Among 9 films that contain carbon, the one with a minimum direct gap of 1.270 eV is to be found, to within 0.100 eV. The candidates are calculated one at a time in the unnamed plane-wave code with r2SCAN.

The mean nearest-neighbour distance of each candidate is known from earlier calculations and is listed in the following table.

```
candidate,crystal structure,film,mean nearest-neighbour distance (Å)
K2PtC2(11-20),P-3m1,12.7 Å,2.0484
Si6GeC(11-20),R3m,3.7 Å,2.0980
Si3Ge4C(11-20),R3m,3.7 Å,2.1575
Si2Ge3C(100),Imm2,3.6 Å,1.9935
RbSrCO3F(11-20),P-6m2,5.3 Å,1.8429
SiSn2C(11-20),R3m,3.8 Å,2.0544
KCaCO3F(11-20),P-6m2,12.9 Å,1.7641
Si2CN4(010),P2_1/m,4.1 Å,1.5105
CdCN2(11-20),R-3m,12.3 Å,1.4947
```

The choice of candidates can be guided by earlier results for films that contain carbon. In those, the minimum direct gap was mostly smaller when the mean nearest-neighbour distance was larger.

A value of 0.951 eV is obtained for Si6GeC(11-20), the first candidate. The value is too low. The next candidate is therefore K2PtC2(11-20), whose mean nearest-neighbour distance of 2.0484 Å is smaller, and 0.425 eV is found for it. For K2PtC2(11-20), the result moved away from the target rather than towards it. It can be seen that mean nearest-neighbour distance is not the only thing that matters. The search is therefore carried on. A smaller mean nearest-neighbour distance should bring the value up, so Si2Ge3C(100) is chosen, with 1.9935 Å. Its result is 1.319 eV. With this crystal the target is reached, so no further candidates need to be calculated.